Goal: find the biaxial strain in the (010) plane that gives Zr3HfO8 (Pmm2) a maximum zone-centre phonon frequency without LO shift of 686 cm⁻¹, to within 1 cm⁻¹. Method: PBE in the unnamed code. The setting is limited to a fixed set. It can take 0, +1, +2 and +3 %, and nothing in between.

At 0 %, the first run gives 676 cm⁻¹. As the first run was made at an end of the range and fell short, there is just one direction left to explore. Trying +2 % gives 683 cm⁻¹. A straight line through the last two runs reaches the target at about +2.9 %. The nearest available setting is +3 %. It gives 686 cm⁻¹. This is within the tolerance. The search ends after three runs.

The table sums up the runs. The rows follow the order of calculation.

| strain (%) | max. phonon at Γ, no LO shift (cm⁻¹) |
|---|---|
| 0 | 676 |
| 2 | 683 |
| 3 | 686 |